At which strain along [110] under uniaxial stress does the volume per atom of MgAg (CsCl type) come to 17.71 Å³, within 0.02 Å³? We settle this by calculations with PET-OMAD-S in UPET. Calculations are available only at the following settings: -1.5, 0, +1.5 and +3 %.

A first calculation at 0 % yields 17.65 Å³.
The value so far is too low. Since stretching a crystal usually gives it more volume, the next setting to try is +1.5 %, which gives 17.75 Å³.
Between 0 % and +1.5 % the result passes through 17.71 Å³, but no available setting lies close enough to it. The best we can offer is +1.5 %, which gives 17.75 Å³. If the results change linearly between the two settings, the target would be met at about +0.9 %.